Task: among 13 crystals of four elements, find one with an effective hole mass of 0.28 mₑ, within 0.04 mₑ. The effective hole mass is calculated one candidate at a time with GLLB-SC in GPAW. All crystals were relaxed with rev-vdW-DF2 first.

For each candidate, earlier calculations have already given the minimum direct gap:

```
candidate    structure  minimum direct gap (eV)
W2Mo2Te7Se          Pm                    1.217
WMoSe3S           P3m1                    1.231
ZrSn2SeS5         P3m1                    1.938
GeBiSbTe4          R3m                    0.718
Sn2Pb2Se3S          Pm                    1.569
SrPbSbI            R3m                    2.204
WMo3Te3Se5        P3m1                    0.758
PtSnSe3S            Pm                    0.697
Ge2BiSb3Te8         Cm                    0.414
Ge2SbAsSe5        P3m1                    0.418
Ge2SbAsS5         P3m1                    0.838
Sn2BiSb3Te8         Pm                    0.419
HgPI2N            Amm2                    1.976
```

Earlier results for crystals of four elements show that a larger minimum direct gap mostly goes with a larger effective hole mass. This guides the choice. To begin, WMoSe3S was calculated. It gives 0.91 mₑ. Too high. A crystal with a smaller minimum direct gap comes next: Ge2BiSb3Te8, at 0.414 eV. It gives 0.32 mₑ. The search ends here, after two runs. This crystal is the one sought.